Using Elk 10.4.9 with PBEsol, several runs were made to find the strain along [100] under uniaxial stress at which NbAlRu2 (P4/mmm) has a Fermi velocity of 4.38 ×10⁵ m/s, allowing a difference of 0.03 ×10⁵ m/s. A separate method, PBE, was used to relax the crystal structures before these calculations were made. It should be kept in mind that runs are possible only at -1.2, 0, +1.2 and +2.4 %.

At 0 %, the first calculation gives 4.43 ×10⁵ m/s.

The result lies above the target, but with only one run it is not clear which way to move. A second run at +1.2 % gives 4.30 ×10⁵ m/s.

In the end, no setting meets the tolerance. The target of 4.38 ×10⁵ m/s is bracketed by the neighbouring settings 0 % and +1.2 %, of which 0 % is closer, giving 4.43 ×10⁵ m/s. If the result changes linearly between them, the target would be reached at about +0.5 %.